Identification of a crystal with a specified density of states at the Fermi level among crystals that contain lead

It is asked which of 12 crystals that contain lead has a density of states at the Fermi level of 0.316 states/eV per atom, within 0.010 states/eV per atom. The density of states at the Fermi level is calculated with PBE in GPAW 26.7.0 for one candidate at a time. Values of the mean nearest-neighbour distance are available from earlier calculations for all candidates and are summarised in the following table.

| candidate | structure | mean nearest-neighbour distance (Å) |
|---|---|---|
| MoPb2 | I4/mmm | 3.02 |
| GePb2C | R3m | 2.44 |
| Na2In3Sn2Pb | Pmmm | 3.33 |
| TlPb | R-3m | 3.53 |
| Si2Ge3Pb2C | Fmm2 | 2.23 |
| MgPb | R-3m | 3.19 |
| Pt3Pb | Cu3Au type | 2.92 |
| Si2Pb | C2/m | 2.47 |
| La2In3Sn2Pb | Pmmm | 3.37 |
| InPb | R-3m | 3.46 |
| Li2In3Sn2Pb | Pmmm | 3.23 |
| SiGe2Pb | P3m1 | 2.52 |

In earlier results for crystals that contain lead, the density of states at the Fermi level mostly rises with the mean nearest-neighbour distance, a larger mean nearest-neighbour distance going with a higher density of states at the Fermi level. This trend guides the selection. For the first candidate, Si2Pb, the calculation gives 0.068 states/eV per atom. This result is too low, so a crystal with a larger mean nearest-neighbour distance is taken next: MgPb, with a mean nearest-neighbour distance of 3.19 Å. It gives 0.315 states/eV per atom. With this, the crystal that was sought has been found.